# Selecting from crystals that contain sodium by effective electron mass

The question here is which of the 15 crystals that contain sodium comes to an effective electron mass of 0.53 mₑ, to within 0.02 mₑ. Calculations are done one candidate at a time, with PBE in VASP.

Previous calculations supply the band gap of each candidate, shown in the table that follows.

```
candidate          band gap (eV)
K3NaTe2 (P-4m2)              2.0
NaRhO2 (R-3m)                1.2
NaLi7O4 (P-43m)              4.4
NaSbSeS (R3m)                0.8
Na2LiBr2Cl (P3m1)            4.3
Na3CuCl4 (P-43m)             1.8
NaBe2BO3F2 (R32)             5.6
Rb5NaSe3 (P-62m)             1.1
NaSnP (P6_3mc)               0.6
NaYZr2O6 (Fm-3m)             2.5
Na4LiH5 (I4/mmm)             3.7
Na2In2S3 (C2/m)              1.4
RbNa2S3 (Amm2)               1.2
Na2WO4 (Cmcm)                4.5
NaLi2N3O6 (Imm2)             2.2
```

The choice was guided by earlier results for crystals that contain sodium: where the band gap is larger, the effective electron mass is mostly larger as well.

Starting with Na4LiH5, the calculated effective electron mass is 0.57 mₑ. As the result exceeds the target, the next candidate has a smaller band gap. NaYZr2O6 (2.5 eV) yields 0.53 mₑ. NaYZr2O6 meets the target with 0.53 mₑ, after two runs.